# Locating a prescribed band gap among crystals that contain indium

Target: a band gap of 3.09 eV within 0.08 eV. Candidates: 15 crystals that contain indium. Calculations: B3LYP, VASP 6.6.1, one at a time. Structures: relaxed with r2SCAN before these calculations. Candidates and their known mean atomic mass:

\begin{tabular}{lrr}
\hline
candidate & structure & mean atomic mass (u) \\
\hline
InGe3H3O6 & R3m & 33.2 \\
ScInN2 & Cm & 46.9 \\
In4Cu4SeS7 & Imm2 & 63.6 \\
Sc3Al3In2N8 & Cm & 34.8 \\
AlGa2In2AsP4 & Cm & 59.5 \\
In4TeS3 & P2\_1 & 85.4 \\
In3As2P & Imm2 & 87.5 \\
Al2InBN4 & P3m1 & 29.5 \\
Al2Ga3InN6 & P-4m2 & 38.5 \\
Ga2InBN4 & P3m1 & 40.1 \\
Sc2InBN4 & P3m1 & 33.9 \\
Al2In4As3P3 & Cm & 69.2 \\
CuInS2 & P-4m2 & 60.6 \\
AlGa3InAsP4 & Cm & 55.0 \\
ScInN2 & P2/m & 46.9 \\
\hline
\end{tabular}

Among crystals that contain indium, a higher mean atomic mass has mostly gone with a smaller band gap in earlier results. The choice of candidate follows this trend.

1. For Al2In4As3P3, the first candidate, the band gap is 1.73 eV.
2. Since the last result is too low, the next candidate has a lower mean atomic mass: Al2Ga3InN6, at 38.5 u, giving 3.12 eV.

The target is 3.09 eV, and this crystal meets it. Total: two runs.